This section determines the pressure for which CdAuSb (P4/nmm) attains a lattice parameter a of 5.012 Å, to within 0.005 Å, using LDA calculations in the unnamed plane-wave code. Runs can be carried out only at 0, 1, 2, 3 and 4 GPa, so the answer has to be found among these settings.

At 0 GPa, the first run gives a value of 5.061 Å. So far the value is too high. Since pressure usually shortens the lattice parameters, the next setting should lie on the side that corrects this, and 1 GPa was chosen. It gave 5.033 Å. The last two runs define a straight line that crosses the target at about 1.8 GPa. Of the available settings, 2 GPa is closest, and it yields 5.009 Å. This is within the tolerance, and the search ends here after three runs.